Our task is to find the biaxial strain in the (0001) plane for which the volume per atom of Si6GePb2C7 (P3m1) comes to 13.75 Å³, allowing a deviation of 0.04 Å³. The calculations are done with GFN1-xTB in tblite. The available settings are -3.6, -2.4, -1.2 and 0 %. Any answer therefore has to be one of these values.

To start, we try 0 %, which gives 14.33 Å³.

The result so far is too high. Since stretching a crystal usually gives it more volume, the next setting should lie on the side that corrects this, so we ran -2.4 %, which gave 13.77 Å³.

The value is within the tolerance, which completes the search after two runs.